# Screening of crystals that contain bromine for a given maximum zone-centre phonon frequency without LO shift

This search aims to identify, among 13 crystals that contain bromine, one whose maximum zone-centre phonon frequency without LO shift equals 1496 cm⁻¹ within 50 cm⁻¹. The maximum zone-centre phonon frequency without LO shift of each candidate is computed individually with SevenNet-0+D3(BJ) in SevenNet 0.13.0.

Values of the volume per atom from earlier calculations are available for all candidates and are collected below.

| candidate | volume per atom (Å³) |
|---|---|
| Cs3Na3Br2O2 (Fmmm) | 28.726 |
| NaMgHBr2 (P2/m) | 20.226 |
| Mg2Br3Cl (P2/m) | 25.810 |
| Sr2Br2O (Cmmm) | 26.387 |
| NaBiAsBr (R3m) | 27.860 |
| C5Br4 (P2_1/c) | 21.504 |
| AuBiAsBr (R3m) | 31.013 |
| LiGaBr4 (Cmmm) | 25.636 |
| NbInP2Br2 (Pm) | 23.996 |
| Sc2I3Br3 (R3) | 34.407 |
| Sc2Br3F3 (R3) | 22.930 |
| LiScBr4 (Cmmm) | 26.701 |
| LiAgAu2Br8 (P-1) | 26.192 |

In earlier results for crystals that contain bromine, the volumes per atom and maximum zone-centre phonon frequencies without LO shift mostly move in opposite directions: a larger volume per atom goes with a lower maximum zone-centre phonon frequency without LO shift. The search draws on this.

1. The first candidate is LiAgAu2Br8, with a calculated maximum zone-centre phonon frequency without LO shift of 234 cm⁻¹.
2. The result lies below the target. Moving to a smaller volume per atom, the next candidate is NaMgHBr2 (20.226 Å³), which gives 1848 cm⁻¹.
3. The straight line defined by the two most recent results reaches the target at a volume per atom near 21.527 Å³. Accordingly, C5Br4 is calculated next, its volume per atom of 21.504 Å³ being the closest among those left. The result is 1482 cm⁻¹.

The crystal thus meets the target of 1496 cm⁻¹, and the search concludes.